For Zr2Ti2NbN5 (C2/m), the task is to locate the thickness of a film with (100) faces that gives a density of states near the Fermi level of 0.46 states/eV per atom, with a tolerance of 0.01 states/eV per atom. The runs are done with r2SCAN in VASP 6.6.1. These calculations start from structures relaxed with PBEsol, not with the method used for the properties themselves. It is worth keeping in mind that the runs are limited to a fixed set of settings, namely 4.5, 8.9, 13.4 and 17.9 Å.

The search begins at 4.5 Å, where the value is 0.58 states/eV per atom. Since the first run, made at the end of the range, gave a value that was too high, every setting that could lower it lies on the same side. We take 13.4 Å next and find 0.43 states/eV per atom. The runs at 4.5 Å and 13.4 Å fall on either side of the target, so we try 8.9 Å between them. This yields 0.46 states/eV per atom. The result therefore meets the target of 0.46 states/eV per atom within the tolerance, and we end the search.